Here 12 crystals that contain scandium are searched for a volume per atom of 10.7 Å³, within 0.3 Å³. PBEsol runs in SIESTA take them one after another. For all candidates, the mean atomic mass is available beforehand:

\begin{tabular}{lr}
\hline
candidate & mean atomic mass (u) \\
\hline
Sc3InN4 (Pmmm) & 38 \\
ScAlO3 (C2/c) & 24 \\
Ba3Sc2O6 (I4/mmm) & 54 \\
ScInO3 (R3m) & 42 \\
ScOF (R-3m) & 27 \\
ScZr3S4 (Pm-3m) & 56 \\
ScCoSn (Fmmm) & 74 \\
Sc2AlInN4 (C2/m) & 36 \\
ScAl3N4 (P-43m) & 23 \\
ScInN2 (P-4m2) & 47 \\
ScAs (rock salt) & 60 \\
YScAlGaN4 (P2/m) & 36 \\
\hline
\end{tabular}

In earlier results on crystals that contain scandium, mean atomic masses and volumes per atom mostly rise together: a higher mean atomic mass, a larger volume per atom. That guides the choice.

The first candidate is ScAlO3. Its volume per atom comes out as 9.4 Å³. Below target, so ScOF is chosen for its higher mean atomic mass of 27 u. It yields 10.7 Å³. Done in two runs: this crystal is the one that was looked for.